For SiGe (Pmma), the pressure is sought that gives a density of 3.956 g/cm³ to within 0.010 g/cm³. Each setting is evaluated with PBEsol in CP2K. Calculations are available only at 0, 1.5, 3 and 6 GPa, so the question can be answered only for these settings.

A first calculation is made at 0 GPa and gives 3.823 g/cm³. It is known that pressure raises the density. With the current value too low, the search therefore continues at 1.5 GPa, where the result is 3.895 g/cm³.

A straight line through the last two runs reaches the target at about 2.8 GPa. The nearest available setting is 3 GPa, which gives 3.963 g/cm³. With this value inside the tolerance, no further runs are needed.